The aim of this part is to find the biaxial strain in the (0001) plane at which the mean nearest-neighbour distance of ZrN (NiAs type) reaches 2.293 Å, to within 0.001 Å, using PBE calculations in VASP. Only the settings -1.5, -1, -0.5 and 0 % were available for the runs.

At 0 %, the first calculation gives 2.299 Å. Physics gives a clear hint here: stretching a crystal usually moves its atoms apart. With the value too high, the next setting to try was −0.5 %, and it produced 2.294 Å. As this falls within the allowed deviation from 2.293 Å, the search stopped here, having taken two runs in total.